We're looking among 12 crystals that contain hafnium for one with a volume per atom of 13.787 Å³, to within 0.200 Å³. We work through them one by one, using PBEsol in VASP 6.6.1. We already have the mean atomic mass for every candidate, listed below.

```
candidate,mean atomic mass (u)
HfSi3SnC3 (Cm),52.19
HfSiC2 (Cm),57.65
HfTi4CN4 (Imm2),43.80
Hf2GeSnO8 (Cm),56.36
Hf2TiPb3O9 (Pm),78.03
HfNb3O8 (Immm),48.77
Hf2GeSnO8 (Cmm2),56.36
HfSi3O8 (C222),32.56
Hf2TaNbSi4 (Pmmm),92.90
HfTiCN (Cm),63.09
HfNb2C3 (Immm),66.72
LaHfN2 (R-3m),86.35
```

In crystals that contain hafnium, the trend from earlier results is that the volume per atom is mostly larger where the mean atomic mass is higher. We'll let that guide the choice. We start with Hf2TiPb3O9, and its volume per atom comes out at 13.555 Å³. This is too low. A crystal with a higher mean atomic mass is next. This is LaHfN2, with a mean atomic mass of 86.35 u. It gives 13.912 Å³. So the search stops here: this crystal is the one, found after two runs.